At what share of Se replaced by S does the lattice parameter b of HfSnSe4 (single layer) come to 6.7333 Å, within 0.0100 Å? To find out, calculations were run with PBE in CP2K. Calculations are available only at the settings 0, 37.5, 50, 75 and 100 %.

A first calculation at 100 % gives a value of 6.4435 Å. The result of the first run, made at an end of the range, is too low. Only settings on one side are left, and 75 % comes next, giving 6.4988 Å. Since the previous step was in the right direction but too short, the search goes further, to 50 %, where the result is 6.5890 Å. A straight line through the last two runs reaches the target at about 10 %. The nearest available setting is 0 %, which gives 6.7381 Å. At 0 %, the value of 6.7381 Å lies within the tolerance, so 0 % is the answer. In total, four runs were needed.